**Search over the biaxial strain in the (001) plane for a desired mean nearest-neighbour distance of K6TaNbO16 (C2)**

The question here is at which biaxial strain in the (001) plane the mean nearest-neighbour distance of K6TaNbO16 (C2) reaches 1.8332 Å, within 0.0009 Å. We answer it with MACE-MPA-0+D3(BJ) calculations in MACE. The calculations are restricted to the following settings: -3, -2, -1 and 0 %.

We begin at −2 %, which yields 1.8348 Å.

With the value too high, the choice of the next setting follows from the fact that stretching a crystal usually moves its atoms apart. Accordingly, −3 % is tried next, and it yields 1.8305 Å. The search ends without a setting inside the tolerance. The target of 1.8332 Å falls between the results for −3 % and −2 %, which are adjacent among the available settings, yet both miss it. −2 % comes closest, with 1.8348 Å. Interpolating linearly between the two gives an estimate of about −2.4 %.